# Screening crystals that contain magnesium for a target band gap

This study searches among 13 crystals that contain magnesium for one with a band gap of 2.536 eV, to within 0.100 eV, calculating candidates one by one with r2SCANh in VASP 6.6.1. The crystal structures used here had been relaxed beforehand with r2SCAN.

For all candidates, the mean atomic mass is known in advance, as shown below.

| candidate | mean atomic mass (u) |
|---|---|
| CaMg5Se6 (Cm) | 53.0 |
| MgZn3O4 (P-4m2) | 35.6 |
| Mg2ZrHfTi2O10 (Cm) | 35.9 |
| Mg3Sb2 (P-3m1) | 63.3 |
| MgCdS2 (P-4m2) | 50.2 |
| MgCdO2 (Pmmn) | 42.2 |
| Mg2ZnCdSe4 (Cm) | 67.8 |
| MgHfTiO5 (Amm2) | 41.3 |
| MgZrTiO5 (Amm2) | 30.4 |
| Mg3As2 (P-3m1) | 44.6 |
| MgHg3Te4 (Pm) | 142.1 |
| Mg2ZnCd2Hg3Te8 (Cm) | 122.6 |
| CaMgO2 (Pmmn) | 24.1 |

Previous work on crystals that contain magnesium indicates that a higher mean atomic mass usually accompanies a smaller band gap. This relation helps decide which candidate to try next.

The first candidate is Mg2ZrHfTi2O10, and its band gap comes out as 4.361 eV. To bring the value down toward the target, we move to a higher mean atomic mass with Mg2ZnCdSe4, whose mean atomic mass is 67.8 u. Its result is 2.587 eV. This crystal meets the requirement, and the search is complete after two runs.